Goal: find a crystal among 13 crystals that contain tungsten with a formation energy of -1.071 eV/atom ± 0.030 eV/atom. Each candidate gets its own SevenNet-0 run in SevenNet 0.13.0.

For reference, the mean atomic mass of each candidate, known beforehand:

| candidate | structure | mean atomic mass (u) |
|---|---|---|
| TiW3 | P2/m | 149.85 |
| Al2WMo5 | P-4m2 | 89.69 |
| TaW2Mo | P4/mmm | 161.15 |
| Zr2TaWSi4 | Pm | 82.45 |
| ReW7 | C2/m | 184.14 |
| CoW | R-3m | 121.39 |
| CrW2MoN4 | P-3m1 | 71.46 |
| WGe2 | P6_222 | 109.70 |
| W2MoSi6 | C2/m | 70.24 |
| Ca2CeWS6 | P4/mmm | 59.65 |
| TaCo3Rh3W | P-4m2 | 106.29 |
| TaW2MoN4 | P3m1 | 87.58 |
| W5Mo3 | P2 | 150.88 |

For crystals that contain tungsten, previous results show the formation energy is mostly higher where the mean atomic mass is higher. We use this to pick the next candidate. Starting with W5Mo3, the calculated formation energy is -0.018 eV/atom. Too high. Going to a lower mean atomic mass, I picked Ca2CeWS6 (59.65 u), which gives -1.072 eV/atom. So this crystal is the one, and no further candidates need checking.